The question is which of 10 crystals of space group I4/m reaches a formation energy of -1.3082 eV/atom, to within 0.0800 eV/atom. Each candidate is calculated separately with r2SCAN, using VASP.

From earlier calculations, the mean nearest-neighbour distance of every candidate is already known:

```
candidate  mean nearest-neighbour distance (Å)
Sr2HfPbO6                               2.1797
TiAu4                                   2.8114
Nb5S4                                   2.5161
NbPb2BiO6                               2.1514
Sr2TiRuO6                               2.1056
Ba2NbBiO6                               2.1876
Sr2ZrRuO6                               2.1253
Hf5P4C                                  2.4295
Sr2MgWO6                                2.0778
Sr2HfRuO6                               2.1235
```

The choice is guided by earlier results for crystals of space group I4/m. In these, the crystals with a larger mean nearest-neighbour distance mostly also have a higher formation energy.

1. First, Sr2TiRuO6 is calculated. The result is a formation energy of -2.8065 eV/atom.
2. This is too low, so the next candidate should have a larger mean nearest-neighbour distance. We take Hf5P4C, whose mean nearest-neighbour distance is 2.4295 Å. It gives -1.2764 eV/atom.

No further crystals need to be checked, because this result is within the tolerance. This crystal is the one that was looked for.